## Finding a target mean nearest-neighbour distance among crystals that contain copper

The goal is a mean nearest-neighbour distance of 2.186 Å, with a tolerance of 0.030 Å. We go through 10 crystals that contain copper one at a time and calculate the mean nearest-neighbour distance with SevenNet-0 in SevenNet. We already know the mean atomic mass of each candidate. The values follow.

| candidate | mean atomic mass (u) |
|---|---|
| ZnCu2SiO4 (P-3m1) | 35.6 |
| Al3Cu4 (I4/mmm) | 47.9 |
| CuIr2 (fluorite) | 149.3 |
| Nb2Al5Cu2Rh5 (P4mm) | 68.7 |
| Mn2NiCuSb2 (P-4m2) | 79.3 |
| Ni3Cu (Cu3Au type) | 59.9 |
| CuAsF4 (R-3m) | 35.7 |
| SrScCu10 (P6/mmm) | 64.0 |
| LaCuC2O6 (R-3) | 32.2 |
| CsRbCu2O4 (Amm2) | 51.2 |

For crystals that contain copper, earlier results indicate that the mean atomic mass and the mean nearest-neighbour distance mostly rise together. The search therefore picks candidates by their mean atomic mass.

1. A calculation on Al3Cu4 opens the search and returns 2.536 Å.
2. Too high, so we turn to LaCuC2O6, whose mean atomic mass of 32.2 u is lower. It gives 1.513 Å.
3. We next calculate CuAsF4, whose mean atomic mass of 35.7 u lies nearest to the estimate of about 42.5 u from a straight line through the last two results. It gives 2.206 Å.

This crystal matches the target of 2.186 Å, so no further candidate is needed.